Using VASP with PBEsol, runs at several values of the share of S replaced by O are made until the heat capacity at 300 K of ZnS (zinc blende) is within 0.1 J/(K·mol of atoms) of 21.7 J/(K·mol of atoms). Runs are available only at the following settings: 0, 25, 50, 75 and 100 %.

The search starts at 75 %, which gives 21.0 J/(K·mol of atoms). Too low so far. To find out which way to move, a second run is done at 50 %, with a result of 21.7 J/(K·mol of atoms). This result is close enough to the target of 21.7 J/(K·mol of atoms), and the search stops after two runs.